Which of 10 crystals of space group Fm-3m reaches a band gap of 4.9 eV within 0.1 eV? We answer this by calculating each candidate in turn with HSE06@PBE in GPAW 26.7.0. We take the crystal structures as relaxed with r2SCAN and do not relax them again.

For every candidate, we know the mean atomic mass in advance, as the table shows.

<table>
<tr><th>candidate</th><th>mean atomic mass (u)</th></tr>
<tr><td>Sr2HfSiO6</td><td>48</td></tr>
<tr><td>Cs2PbF6</td><td>65</td></tr>
<tr><td>Cs2RbBiH6</td><td>57</td></tr>
<tr><td>Cs2SnPbBr6</td><td>107</td></tr>
<tr><td>Sr2NbAlO6</td><td>39</td></tr>
<tr><td>Cs2GeF6</td><td>50</td></tr>
<tr><td>Cs2ZrI6</td><td>124</td></tr>
<tr><td>CaSn2PbO6</td><td>58</td></tr>
<tr><td>Ba2LiReO6</td><td>56</td></tr>
<tr><td>Na2SnCl6</td><td>42</td></tr>
</table>

Earlier work on crystals of space group Fm-3m shows the band gap mostly falling as the mean atomic mass rises, so candidates with a higher mean atomic mass are expected to have a smaller band gap.

The first candidate is Cs2ZrI6, and its band gap comes out as 3.0 eV. The result falls short of the target. We therefore pick Cs2SnPbBr6, whose mean atomic mass is lower at 107 u, and obtain 1.5 eV. Contrary to the rule of thumb, Cs2SnPbBr6 takes the value further from the target. The mean atomic mass alone does not decide the outcome, and we continue. Since the value lies below the target, we choose a lower mean atomic mass and calculate CaSn2PbO6 (58 u), which gives 3.4 eV. Since the value lies below the target, we choose a lower mean atomic mass and calculate Sr2NbAlO6 (39 u), which gives 5.0 eV. It is the crystal the search is after, so no further candidate is checked.